Among 11 crystals that contain vanadium, one was sought with a maximum atomic spin moment of 0.86 μB, within 0.03 μB. The PBE+D3(BJ) calculations, run in GPAW, took one candidate at a time. For each candidate, the volume per atom was known from previous calculations. These values are collected in the following table.

| candidate | volume per atom (Å³) |
|---|---|
| VPtS4 (C2/m) | 17.31 |
| V2Pt3Se9S (P3m1) | 19.81 |
| VPtSe3S (Pm) | 19.13 |
| VAlSe2S2 (Pm) | 19.01 |
| VPt2Te2Se4 (C2/m) | 21.61 |
| Ti3VS8 (P2/m) | 17.45 |
| VBiAs2Cl2 (Pm) | 23.70 |
| VWSe3S (P3m1) | 18.88 |
| VPtTe4 (P2/m) | 24.56 |
| Zr2VTe3Se3 (P3m1) | 24.52 |
| VSbTe4 (P6_3/mmc) | 26.84 |

Among crystals that contain vanadium, a larger volume per atom had mostly gone together with a larger maximum atomic spin moment in earlier results. The search made use of this.

1. First came VAlSe2S2, and its maximum atomic spin moment turned out to be 0.33 μB.
2. That was too low, so the next candidate had a larger volume per atom: VBiAs2Cl2, with 23.70 Å³. It gave 1.67 μB.
3. A straight line through the last two results put the target at a volume per atom of about 20.87 Å³. Of the remaining candidates, VPt2Te2Se4 came nearest, with 21.61 Å³, and it gave 1.52 μB.
4. Since the value was above the target, VPtSe3S was tried next, with a smaller volume per atom of 19.13 Å³. The result was 1.05 μB.

Here the trail went cold. The wanted crystal, going by the results and the rule that had shaped the search, needed a volume per atom between 19.01 Å³ and 19.13 Å³. Every candidate still waiting to be tried fell outside those bounds. Of all the crystals computed, VPtSe3S's value of 1.05 μB had been the closest.